Finding the share of Sn replaced by Pb that gives SiGeSn (Ima2) a chosen mean nearest-neighbour distance

The aim is to find the share of Sn replaced by Pb at which the mean nearest-neighbour distance of SiGeSn (Ima2) reaches 2.4889 Å, within 0.0020 Å. Calculations with PET-MAD-S 1.6 in UPET answer this. Runs could be carried out at 0, 25, 50, 75 and 100 % and at no other setting.

The first run, at 100 %, gives 2.5045 Å.

The first run was made at an extreme setting. Its result was too high. This left only the settings on one side as candidates. The next choice was 75 %, which gave 2.4952 Å.

Following a straight line through the two latest results, the target should lie near 58 %. The run is made at 50 % and yields 2.4899 Å.

With this result, the target of 2.4889 Å is met within the tolerance. The search is complete.